### Search for the biaxial strain in the (001) plane that gives Fe5Ni4Pt3 (Pm) a target density

For Fe5Ni4Pt3 (Pm), the biaxial strain in the (001) plane is varied until the density equals 12.78 g/cm³ within 0.04 g/cm³. All runs use PBEsol in the unnamed plane-wave code. Runs can be performed at the following settings only: -2.4, -1.2, 0, +1.2 and +2.4 %.

At 0 %, the first result is 12.59 g/cm³. So far the result is too low. It is known that stretching a crystal usually lowers its density. The next setting was therefore -2.4 %, which gave 12.94 g/cm³.

A straight line through the two latest results meets the target at about -1.3 %. The setting -1.2 % is taken as nearest and gives 12.77 g/cm³. This is within the tolerance of the target, and the search ends.